Protocol: selecting one of the crystals of space group Imm2 by its isotopically pure lattice thermal conductivity at 300 K

I want to find, among 10 crystals of space group Imm2, one with an isotopically pure lattice thermal conductivity at 300 K of 9.6 W/(m K), within 0.8 W/(m K). I compute the candidates one after another with r2SCAN in VASP.

The candidates and their known mean atomic masses:

```
candidate  mean atomic mass (u)
Al2InP2N                     41
Al2InSbP2                    59
MgZn2Se2S                    58
P3N5                         20
Al2InAsP2                    51
Zn2BeSe2S                    55
Al3AsPN                      33
Zn2HgSe2S                    87
Zn2CdSe2S                    72
Ga2Se2S                      66
```

Earlier results for crystals of space group Imm2 show that those with a higher mean atomic mass mostly have a lower isotopically pure lattice thermal conductivity at 300 K. I use this to guide the choice of the next candidate. For the first candidate, Ga2Se2S, the result is 10.5 W/(m K). With the result above the target, I go to a higher mean atomic mass and calculate Zn2CdSe2S (72 u). It gives 9.4 W/(m K). At 9.4 W/(m K), Zn2CdSe2S meets the target of 9.6 W/(m K). I needed two runs.